We look among 11 films that contain oxygen for one whose ionisation energy is 6.322 eV, to within 0.100 eV. Each candidate is calculated separately with PBEsol in VASP 6.6.1. Known mean nearest-neighbour distances of the candidates, from earlier calculations:

```
candidate       crystal structure                    film  mean nearest-neighbour distance (Å)
BaZnO2(10-10)              P3_121                   6.8 Å                               2.0572
Si2N2O(110)                     –   9 Å, N at the surface                               1.6557
CdO(11-20)               wurtzite                   9.1 Å                               2.1505
ZrHf2O6(010)                    –  8 Å, Zr at the surface                               2.0110
Zr3Ti2O10(100)                  –  9 Å, Ti at the surface                               1.9695
Mg2Pt3O8(0001)               R-3m                   4.8 Å                               1.9422
YVO4(110)                I4_1/amd                   5.0 Å                               1.7974
GaInO3(10-10)            P6_3/mmc                  11.5 Å                               1.9715
Cd2As2O7(110)                C2/m                  10.9 Å                               1.8027
LaScO3(100)                  Pnma                   5.8 Å                               2.0718
NaLaO2(001)              I4_1/amd                  14.2 Å                               2.3836
```

Earlier results for films that contain oxygen show that those with a larger mean nearest-neighbour distance mostly have a lower ionisation energy. That guides the choice here.

BaZnO2(10-10) first. Its ionisation energy is 4.205 eV.

The result is below the target, so we move to a smaller mean nearest-neighbour distance. YVO4(110) has 1.7974 Å and gives 7.576 eV.

A linear estimate puts the required mean nearest-neighbour distance at about 1.8940 Å. Among the remaining crystals Mg2Pt3O8(0001), at 1.9422 Å, is nearest. Its result is 4.378 eV.

The last two results, on a straight line, point to a mean nearest-neighbour distance of about 1.8542 Å. Cd2As2O7(110) is closest with 1.8027 Å and gives 7.305 eV.

So this is where the search stops. Going by the results so far and the rule we used to pick candidates, the crystal we want should have a mean nearest-neighbour distance between 1.8027 Å and 1.9422 Å. None of the untried candidates falls in that range. The closest we got was Cd2As2O7(110)'s, at 7.305 eV.